The volume per atom of SnBi2Se2S (Imm2) should come to 27.38 Å³, within 0.02 Å³. I searched for the strain along [010] under uniaxial stress that does this, using PET-OMat-S in UPET. The calculations can only be done at -0.5, 0, +0.5 and +1 %, so those are the values to pick from.

First I tried 0 %. The result was 27.13 Å³. We are too low at this point. It is known that stretching a crystal usually gives it more volume. That points to +1 %, which gives 27.37 Å³. This lies within the tolerance of the target. The search took two runs.